To see at which biaxial strain in the (001) plane LuAu (CsCl type) attains a mean nearest-neighbour distance of 3.0110 Å, within 0.0020 Å, we run a sequence of calculations with PBE+D3(BJ) in VASP 6.6.1. It is worth stating the constraint explicitly: the only settings available for runs are -1.5, 0, +1.5 and +3 %.

At 0 %, the starting point, the result is 3.0241 Å. The value so far is too high. Since stretching a crystal usually moves its atoms apart, the next setting should lie on the side this indicates, and so we take -1.5 %, which gives 3.0102 Å. That lies within the tolerance of the target, so the search ends here.